Searching crystals of space group R3m that contain phosphorus for a given elastic constant C12

Our goal is to find, among 12 crystals of space group R3m that contain phosphorus, a crystal with an elastic constant C12 of 40.85 GPa, to within 0.50 GPa. The elastic constant C12 is calculated with PBEsol in VASP, one candidate at a time. The table below lists the formation energy for each candidate, taken from earlier calculations.

```
candidate  formation energy (eV/atom)
AlGa4P5                        -0.438
AlGa3P4                        -0.446
AlGaIn3P5                      -0.289
SrPH                           -0.779
Ga5As4P                        -0.325
Ga2AsP                         -0.351
Al5As4P                        -0.458
Al2AsP                         -0.497
InBP2                           0.145
ScCdPS                         -0.810
Al4PN3                         -1.030
In2AsP                         -0.193
```

We can use a trend from earlier results: among crystals of space group R3m that contain phosphorus, when the formation energy goes up, the elastic constant C12 mostly goes down. So when the elastic constant C12 should be lower, we pick a candidate whose formation energy is higher.

1. We start with SrPH, and its elastic constant C12 comes out as 27.53 GPa.
2. This is below the target. The next crystal is Al4PN3, whose formation energy of -1.030 eV/atom is lower. It gives 74.98 GPa.
3. The linear estimate from the last two results is a formation energy of about -0.849 eV/atom. We take ScCdPS (-0.810 eV/atom), the closest one left, and get 52.65 GPa.

After three runs, the picture is this. Based on our results and the rule behind the search, the wanted crystal should have a formation energy between -0.810 eV/atom and -0.779 eV/atom. When we check the untried candidates, not one of them has a formation energy in that interval. So we close the search without finding it. For reference, the closest value we saw was ScCdPS's, 52.65 GPa.